At which biaxial strain in the (0001) plane does the in-plane stress of LaPd2 (P6/mmm) reach 1.2 GPa, within 0.3 GPa? PET-OMat-S calculations in UPET 0.3.1 answer this. The accessible settings are limited to -2, -1, +1 and +2 %.

Run one, at +2 %: 2.8 GPa. The value so far is too high. Since more stretching needs more tensile stress, the next run uses +1 %, which gives 1.4 GPa. This is within the tolerance, so the search ends.